To find the strain along [100] under uniaxial stress that brings the mean nearest-neighbour distance of Si5Ge5SnC (Pm) to 2.2673 Å (tolerance 0.0009 Å), we ran a series of r2SCAN calculations in the unnamed code. Only the settings -2, -1, 0, +1 and +2 % are accessible in the present set of runs.

Starting from 0 %, we obtain 2.2636 Å. At this stage the result was too low. It is known that stretching a crystal usually moves its atoms apart, so +2 % was chosen next, giving 2.2722 Å.

Linear estimation from the last two results places the target near +0.9 %, so we ran +1 %, which yields 2.2678 Å. This meets the target: at +1 %, the value is 2.2678 Å, after three runs in total.